## A screen of crystals that contain indium for a desired effective electron mass

Calculations with PBEsol in VASP 6.6.1 are used to search 8 crystals that contain indium for one whose effective electron mass comes to 0.15 mₑ, allowing a deviation of 0.01 mₑ, with one candidate calculated at a time. The calculations start from crystal structures that had already been relaxed with r2SCAN. The table below gives the band gap of the candidates, taken from earlier calculations.

| candidate | structure | band gap (eV) |
|---|---|---|
| AlInO3 | R-3c | 2.1 |
| Al5InSbAs3P2 | P1 | 1.2 |
| ScInN2 | P3m1 | 1.4 |
| GaInO3 | R-3c | 1.5 |
| LuInO3 | R-3c | 1.3 |
| YSc2In2N5 | Imm2 | 0.9 |
| ScInO3 | R-3c | 1.9 |
| Al3InSb2P2 | R3m | 0.4 |

The choice of candidates is guided by earlier results for crystals that contain indium, in which the effective electron mass is mostly larger where the band gap is larger. For the first candidate, AlInO3, the result is 0.28 mₑ. With the value too high, the next choice is Al5InSbAs3P2, which has a smaller band gap of 1.2 eV and gives 0.15 mₑ. This is accordingly the crystal that the search set out to find.